The density of states near the Fermi level of 11 crystals of space group P-6m2 is calculated one candidate at a time, with r2SCAN+D3(BJ) in VASP, until one reaches 0.56 states/eV per atom within 0.03 states/eV per atom.

For all candidates the mean atomic mass is known and listed below.

```
candidate   mean atomic mass (u)
MgSnTeSe                    87.4
TaMoSe2S2                   83.2
NbPtSe2S2                   85.0
TaWS4                       82.2
TiTaTe2S2                   91.4
NbTlTe2Se2                 118.4
ZnGeN2                      41.5
CdSnTeSe                   109.4
NbInTe2Se2                 103.5
NbAlTe2Se2                  88.8
NbGaTe2Se2                  96.0
```

The choice is guided by earlier results for crystals of space group P-6m2: a higher mean atomic mass usually comes with a higher density of states near the Fermi level. The search starts with NbAlTe2Se2, which gives 1.07 states/eV per atom. This is too high, so the next candidate has a lower mean atomic mass: ZnGeN2, with 41.5 u. It gives 0.34 states/eV per atom. The value falls short of the target, so the next candidate has a higher mean atomic mass. TaWS4, at 82.2 u, gives 0.39 states/eV per atom. The value lies below the target, so MgSnTeSe is chosen for its higher mean atomic mass, 87.4 u. It yields 0.51 states/eV per atom. After four runs, no crystal was found. The results so far and the guiding rule place the mean atomic mass of the wanted crystal between 87.4 u and 88.8 u. None of the remaining candidates lies in this interval. The nearest value was that of MgSnTeSe, 0.51 states/eV per atom.